The question is which of 8 crystals of three elements has a Fermi velocity of 3.40 ×10⁵ m/s, within 0.10 ×10⁵ m/s. The Fermi velocity is calculated for one candidate at a time with r2SCAN+SOC in the unnamed code.

From earlier calculations, the volume per atom of each candidate is already known:

| candidate | structure | volume per atom (Å³) |
|---|---|---|
| MoSiC2 | R3m | 11.605 |
| Al2SbAs | P4/mmm | 21.015 |
| NbSiC2 | R3m | 12.301 |
| WSiC2 | R3m | 11.606 |
| VSiC2 | R3m | 10.914 |
| TiPd2Sn | Heusler | 16.517 |
| ScPd2Sn | Heusler | 17.467 |
| LuPd2Sn | Heusler | 18.476 |

The choice of candidates is guided by earlier results for crystals of three elements, in which a larger volume per atom has mostly gone together with a higher Fermi velocity.

Al2SbAs was calculated first and gives a Fermi velocity of 6.13 ×10⁵ m/s.

The result is too high, so a crystal whose volume per atom is smaller comes next. That is NbSiC2 (12.301 Å³), which gives 3.36 ×10⁵ m/s.

This is the one we were after, which ends the search after two runs.